Candidates are taken from 13 crystals that contain phosphorus and calculated one by one with FLEUR MaX-R8.1 at the WC level, until one has a minimum direct gap within 0.1 eV of 1.8 eV. Input structures: relaxed with r2SCAN. Mean atomic mass of the candidates, known in advance:

```
candidate      structure  mean atomic mass (u)
MgCdSn2P4            I-4                    62
GaP             wurtzite                    50
Ga4As3P             Amm2                    67
Ba2TlPCl2          P-6m2                    97
Ga3As2P            I-4m2                    65
MgBe2P2            P-3m1                    21
Ga4SbP3            P-43m                    62
AlIn3P4               Cm                    62
K3P                Fm-3m                    37
Zn2Ge2AsP3            C2                    55
NbFeP       half-Heusler                    60
GaAlP2               R3m                    40
RbPF6                R-3                    29
```

The choice of the next candidate follows a trend seen in earlier results for crystals that contain phosphorus: a higher mean atomic mass mostly comes with a smaller minimum direct gap.

The first candidate is Ga3As2P. Its minimum direct gap is 0.8 eV. The value is too low. Zn2Ge2AsP3, whose mean atomic mass is lower at 55 u, is calculated next and gives 1.0 eV. The result falls short of the target. The next choice, GaP, has a lower mean atomic mass of 50 u and gives 1.3 eV. Linear estimate from the last two results: mean atomic mass ≈ 42 u. Nearest remaining candidate: GaAlP2 (40 u), result 1.8 eV. The crystal sought has been found, after four runs.